# Selecting from crystals that contain tungsten by formation energy

The search covers 14 crystals that contain tungsten. Sought: a formation energy of -2.276 eV/atom within 0.100 eV/atom, calculated with LDA in SIESTA 5.4.2, one candidate per run.

Candidates and their mean nearest-neighbour distance from prior calculations:

| candidate | mean nearest-neighbour distance (Å) |
|---|---|
| VWO5 (I4mm) | 1.80 |
| WMo3 (P2/m) | 2.70 |
| Nb2W2TeSe4S3 (Cm) | 2.48 |
| WMoN2 (P6_3/mmc) | 2.15 |
| W2SiC (R-3m) | 2.25 |
| W3MoO12 (R-3) | 1.89 |
| WMo2N3 (P-3m1) | 2.15 |
| Ta2WMoS8 (Cm) | 2.41 |
| NbWMo2O8 (P1) | 2.01 |
| NbWTe2Se2 (P3m1) | 2.63 |
| WPbO4 (Pnna) | 1.92 |
| PtW2S6 (P3m1) | 2.40 |
| IrW (P4/mmm) | 2.74 |
| W3MoTe3Se5 (P3m1) | 2.60 |

For crystals that contain tungsten, mean nearest-neighbour distance and formation energy have mostly risen together in earlier results: a larger mean nearest-neighbour distance, a higher formation energy. Candidates are picked accordingly.

1. The first candidate, W3MoTe3Se5, gives -0.350 eV/atom.
2. The result is too high. The next candidate is WPbO4, with a smaller mean nearest-neighbour distance of 1.92 Å. It gives -2.329 eV/atom.

This crystal meets the target within tolerance, found after two runs. End of search.